Minimum direct gap among crystals that contain gallium

This search looks for a crystal among 11 crystals that contain gallium whose minimum direct gap comes to 2.56 eV, to within 0.20 eV. Each is calculated in turn with HSEsol in VASP. The crystal structures used here had been relaxed with PBE. Mean atomic mass, already available, per candidate:

```
candidate  structure  mean atomic mass (u)
AlGa2N3         P3m1                  34.7
Ga2PN          P-4m2                  46.1
Ga3SbP2         P3m1                  65.5
GaAlSb2        P-4m2                  85.1
ScGa2InO6         R3                  39.5
AlGa5N6           R3                  38.3
AlGa2P3         P3m1                  43.2
ScAl2GaO6         R3                  26.5
ScAlGa2N4         Pm                  33.4
GaInAs2        P-4m2                  83.6
Ga2SbP         P-4m2                  73.0
```

Earlier results on crystals that contain gallium show a trend: where mean atomic mass is higher, minimum direct gap is mostly smaller. Candidates are chosen with this in mind.

AlGa5N6 is run first and gives 3.32 eV.

Result too high. Next candidate Ga2PN, mean atomic mass 46.1 u, higher than before. Result 0.26 eV.

From a linear estimate, the target lies at a mean atomic mass of about 40.2 u. ScGa2InO6 has 39.5 u and yields 4.17 eV.

The last two points, joined by a straight line, reach the target at mean atomic mass ≈ 42.2 u. Next AlGa2P3 (43.2 u): 2.60 eV.

This crystal is the one the search was looking for.